Using VASP 6.6.1 with PBEsol, we search for the strain along [100] under uniaxial stress at which Fe3Co3Ni4Pd2 (Cm) has a mean nearest-neighbour distance of 2.4660 Å, to within 0.0010 Å. Runs can be done at 0, +1.2, +2.4 and +3.6 %, but not at any setting in between or beyond.

The first run, at 0 %, gives 2.4788 Å. The value from the first run, taken at one end of the settings, is too high. Settings on one side are all that is left to try. Next comes +2.4 %, giving 2.4663 Å. That meets the target of 2.4660 Å. The search is complete after two runs.